To find the pressure at which the density of Pb6SeS5 (C2/m) comes to 7.74 g/cm³ within 0.05 g/cm³, we ran PBE calculations in VASP 6.6.1. The possible settings were 0, 2, 4 and 8 GPa, and runs were restricted to these.

At 0 GPa, the first calculation gave 7.48 g/cm³.

Because pressure raises the density and the last result was too low, the next setting followed directly: 2 GPa. Its run gave 7.75 g/cm³.

That result met the target of 7.74 g/cm³, and no further runs were made.

Interpolating between the runs put the exact value of 7.74 g/cm³ at about 1.93 GPa.